To find the strain along [001] under uniaxial stress that gives Mg3Al2N4 (C2/c) a transverse strain of 0.8 % (within 0.1 %), we ran a series of PBE calculations in VASP. Keep in mind that the calculations are available at -3, -1.5, +1.5 and +3 % and at no other settings.

Starting at -1.5 %, we obtain 0.4 %. At this point the result is too low. It is known that a crystal that is stretched in one direction usually shrinks across it. Following that, the next run uses -3 %, and the value there is 0.8 %. That meets the target within the tolerance, which ends the search after two runs.